The question for Mn2CoIr (C2/m) is which pressure gives a volume per atom of 11.430 Å³ within 0.020 Å³. Runs with PET-OMat-S in UPET settle it. The setting can take the values 0, 2.5, 5 and 7.5 GPa, and runs at intermediate settings are not possible.

We start at 0 GPa and obtain 11.732 Å³. The current result is too high, and pressure lowers the volume per atom. The search accordingly continues with 5 GPa and obtains 11.429 Å³.

With this, the target is met and the search is complete. Exactly 11.430 Å³ would occur at about 4.98 GPa, interpolated between the runs.